Lattice parameter a of Mg2SiO4 (Pnma) against pressure, aiming for a target value

This search looks for the pressure giving Mg2SiO4 (Pnma) a lattice parameter a of 9.9671 Å, with a tolerance of 0.0100 Å. Each run is a PET-OMat-S+D3(BJ) calculation in UPET. The set-up allows 0, 2.5, 5 and 7.5 GPa only, so any answer has to come from one of these.

At 2.5 GPa the calculation returns 10.1099 Å.

Because pressure usually shortens the lattice parameters, and the current value is too high, 5 GPa is the setting to try next. It gives 10.0327 Å.

On a straight line through the last two results, the target would lie at about 7.1 GPa. The nearest setting to hand is 7.5 GPa. It gives 9.9612 Å.

This meets the target of 9.9671 Å to within the tolerance, and the search ends.

Table of runs below, listed in the order they were carried out.

| pressure (GPa) | a (Å) |
|---|---|
| 2.5 | 10.1099 |
| 5 | 10.0327 |
| 7.5 | 9.9612 |